# Formation energy as a criterion for choosing among crystals of space group Cm that contain sulfur

For 11 crystals of space group Cm that contain sulfur, the formation energy is not yet known. The crystal that reaches -0.251 eV/atom, within 0.050 eV/atom, is located by calculating the candidates successively with MACE-MPA-0+D3(BJ) in MACE 0.3.16.

For each of the candidates, the volume per atom is already known from previous calculations and is shown below.

| candidate | volume per atom (Å³) |
|---|---|
| Ga4Se3S | 23.885 |
| In6Se5S | 29.679 |
| Bi2Sb2Te4SeS | 30.247 |
| Zr2SeS3 | 22.733 |
| MoSeS | 18.872 |
| Ga6Se5S | 24.184 |
| W4MoS10 | 17.640 |
| Zr3Hf3SN6O2 | 12.645 |
| Al6Se5S | 24.254 |
| ZrSn2Se3S3 | 24.060 |
| Bi3Sb3Te6Se2S | 30.696 |

Within crystals of space group Cm that contain sulfur, earlier calculations show that a higher formation energy mostly accompanies a larger volume per atom. Candidates are chosen with this in mind. The first calculation concerns Ga6Se5S, and the result is -0.623 eV/atom. This is too low, so a crystal with a larger volume per atom is taken next: In6Se5S, whose volume per atom is 29.679 Å³. It gives -0.518 eV/atom. Being too low, this result points to a crystal with a larger volume per atom. The choice falls on Bi3Sb3Te6Se2S (30.696 Å³), which yields -0.274 eV/atom. Since this result is within the tolerance, the crystal in question is the one looked for.